Which of 12 crystals that contain antimony has a mean nearest-neighbour distance of 2.590 Å, within 0.020 Å? The mean nearest-neighbour distance is calculated with PBE in VASP, one candidate at a time. The mean atomic mass of each candidate is already known and is listed below:

\begin{tabular}{lrr}
\hline
candidate & structure & mean atomic mass (u) \\
\hline
Al2GaInSb2As2 & C2 & 79 \\
ZnPbSbP & Pmm2 & 106 \\
Al5SbAs2P2 & I-4m2 & 47 \\
SnSb & P4/mmm & 120 \\
Cu12Sn3Sb & Pmm2 & 78 \\
Al2Ga3Sb3AsP & Cm & 73 \\
Na2Sb2SeO3 & Imm2 & 52 \\
BiSb3Te3Se3 & Cm & 119 \\
AlGaIn2Sb4 & R3m & 102 \\
Ti2AgSbO6 & R3 & 42 \\
HfRuSb & half-Heusler & 134 \\
Zn2CdSbP & P4mm & 79 \\
\hline
\end{tabular}

To pick the next candidate, we use a trend seen in earlier results for crystals that contain antimony: a higher mean atomic mass mostly comes with a larger mean nearest-neighbour distance.

First, AlGaIn2Sb4 is calculated, giving 2.740 Å. With the value above the target, Al2GaInSb2As2 is chosen for its lower mean atomic mass of 79 u. It yields 2.579 Å. At 2.579 Å, Al2GaInSb2As2 meets the target, and the search ends after two runs.